### Matching a target minimum direct gap across crystals of three elements

Which of 13 crystals of three elements reaches a minimum direct gap of 4.32 eV, within 0.20 eV? We answer this with RPBE in SIESTA, calculating one candidate at a time. We take the crystal structures from relaxations carried out with PBEsol.

The table below lists the mean atomic mass of each candidate, which is already known.

| candidate | mean atomic mass (u) |
|---|---|
| TiSi3O8 (P3m1) | 22 |
| WSnO4 (Pnna) | 61 |
| Zr3HfO8 (Amm2) | 48 |
| TaNbO5 (Pm) | 51 |
| BaHfS3 (P4mm) | 82 |
| Mg5ZnO6 (C2/m) | 24 |
| Ga2CdO4 (spinel) | 45 |
| Mg5TeS4 (R-3m) | 38 |
| SrTiO3 (P6_3/mmc) | 37 |
| ZrHfO4 (R-3m) | 56 |
| Si3CO8 (P3m1) | 19 |
| ZnCO3 (R-3c) | 25 |
| HfTiO4 (Cmmm) | 48 |

Among crystals of three elements, a higher mean atomic mass mostly goes with a smaller minimum direct gap, according to earlier results. The search uses this to pick candidates.

1. We start with ZrHfO4, whose minimum direct gap comes out as 3.75 eV.
2. To raise the value, the next candidate is Zr3HfO8, with a lower mean atomic mass of 48 u. It gives 4.22 eV.

This crystal reaches the target of 4.32 eV within the tolerance, and the search stops.